Our aim is to find the strain along [001] under uniaxial stress at which Cd2WMoO8 (P2) has a transverse strain of -0.502 %, within 0.090 %. To this end we carry out a series of PBE+rVV10L calculations in VASP 6.6.1. The calculations, however, can be carried out only at -2.4, -1.2, +1.2 and +2.4 %, so any answer has to come from among these settings.

Our first run is made at -1.2 % and returns 0.451 %. So far the result is too high. Physics tells us that a crystal that is stretched in one direction usually shrinks across it, and following that hint we move to +2.4 %, where the value comes out at -0.869 %. Fitting a straight line to the last two points, we expect the target at about +1.4 %, so the next run is at +1.2 %, the nearest available setting. It yields -0.444 %. That falls within the tolerance, so no further runs are needed, and the search is complete after three runs.